Finding the shear strain between [110] and [001] that gives AlP (zinc blende) a chosen minimum direct gap

Using G0W0@LDA in ABINIT 10.8.3, we vary the shear strain between [110] and [001] for AlP (zinc blende) until its minimum direct gap comes to 3.99 eV, within 0.01 eV. The structures used here come from an earlier relaxation with PBEsol. Only the settings 0, +1.2, +2.4 and +3.6 % are available for runs.

The search begins with a run at +3.6 %, which gives 3.76 eV. An extreme setting was used first, and the result was too low. The remaining candidates all lie on one side of it. Next is +1.2 %, with a result of 3.93 eV. From the last two runs, a linear estimate places the target at about +0.4 %. At 0 %, the nearest available setting, we obtain 3.99 eV. The result lies within the tolerance, and the search is done after three runs.